We calculate the defect formation energy of 12 selenium vacancies one by one with PET-OMat-S+D3(BJ) in UPET 0.3.1 until one lands within 0.050 eV of 2.768 eV.

The following table gives the maximum shift of a host atom of the candidates, taken from earlier calculations.

| candidate | crystal structure | defect | max. shift of a host atom (Å) |
|---|---|---|---|
| MgCd4Se5 | R3m | Se vacancy (site 3 of 5), cell of 29 atoms | 0.74 |
| MoSeS | P3m1 | Se vacancy (site 4 of 4), cell of 35 atoms | 0.06 |
| Mo2Se3S | P3m1 | Se vacancy (site 3 of 3), cell of 23 atoms | 0.05 |
| WSeS | Pm | Se vacancy (site 2 of 4), cell of 23 atoms | 0.06 |
| W4Se3S5 | P3m1 | Se vacancy (site 3 of 3), cell of 35 atoms | 0.07 |
| Hf4TeSe6S | Pm | Se vacancy (site 2 of 6), cell of 23 atoms | 0.07 |
| W2Se3S | C2/m | Se vacancy (site 3 of 3), cell of 23 atoms | 0.06 |
| ZnSe | zinc blende | Se vacancy, cell of 31 atoms | 0.75 |
| SnSeS | P3m1 | Se vacancy, +0.8% biaxial strain in the (0001) plane, cell of 26 atoms | 0.26 |
| GaInSe2 | P-6m2 | Se vacancy (next to 3 Ga), cell of 31 atoms | 0.44 |
| Bi4Se3 | R-3m | Se vacancy (6-fold site), cell of 27 atoms | 0.19 |
| HfSeS | P3m1 | Se vacancy, cell of 26 atoms | 0.27 |

Earlier results for selenium vacancies show that a larger maximum shift of a host atom mostly goes with a lower defect formation energy. This guides the choice of the next candidate.

Starting with the Se vacancy in HfSeS, we obtain 3.123 eV. Above target. Next comes the Se vacancy in GaInSe2, with a larger maximum shift of a host atom (0.44 Å), and the result is 3.048 eV. Too high. The next choice is the Se vacancy in MgCd4Se5, with a larger maximum shift of a host atom of 0.74 Å, and it returns 2.635 eV. The search ends without a match. The results so far and the search rule put the wanted crystal at a maximum shift of a host atom between 0.44 Å and 0.74 Å, but no untried candidate falls in that range. The closest result belongs to the Se vacancy in MgCd4Se5, at 2.635 eV.